Here the question was which of 8 crystals that contain lead reaches a minimum direct gap of 5.4 eV, to within 0.1 eV. The candidates were done one after another with B3LYP in VASP. The structures were not relaxed with the same method. That step had been done with PBE beforehand.

For each candidate, the mean atomic mass is already known, as listed below.

\begin{tabular}{lr}
\hline
candidate & mean atomic mass (u) \\
\hline
SrSn2PbO6 (P4/mmm) & 63 \\
SrZrHfPbO6 (Pm) & 66 \\
ZnPbS2 (P3m1) & 84 \\
HfPbO3 (cubic perovskite) & 87 \\
CdPbS2 (P3m1) & 96 \\
KPbCO3F (P-6m2) & 46 \\
BaZr2PbO6 (P4/mmm) & 62 \\
ZrTiPb2O6 (P4mm) & 65 \\
\hline
\end{tabular}

Earlier results for crystals that contain lead show that those with a higher mean atomic mass mostly have a smaller minimum direct gap. That gives a sensible way to choose which candidate to try.

For the first run I took CdPbS2, and the result is 3.0 eV.

The value is too low. Going to a lower mean atomic mass leads to BaZr2PbO6 at 62 u, which gives 5.2 eV.

Too low, so the next choice is a crystal whose mean atomic mass is lower. That is KPbCO3F, at 46 u, and it comes out at 5.4 eV.

That is close enough to 5.4 eV, so the search stops with this crystal.